The question is which biaxial strain in the (001) plane brings the volume per atom of Zr2NiPtSi4 (Pm) to 15.15 Å³, within 0.03 Å³. Calculations with PBE in VASP answer it. The set of possible settings is limited to -2, -1, 0, +1 and +2 %.

The search starts at +2 %. The result is 15.56 Å³.

The value so far is too high. It is known that stretching a crystal usually gives it more volume. This points to 0 %. The run there gave 15.27 Å³.

A straight line through the last two runs reaches the target near -0.8 %. The nearest available setting is -1 %. It gives 15.13 Å³.

This matches the target within the tolerance. The search ends here.

For reference, each run from the steps above is listed here in sequence.

<table>
<tr><th>strain (%)</th><th>volume per atom (Å³)</th></tr>
<tr><td>2</td><td>15.56</td></tr>
<tr><td>0</td><td>15.27</td></tr>
<tr><td>-1</td><td>15.13</td></tr>
</table>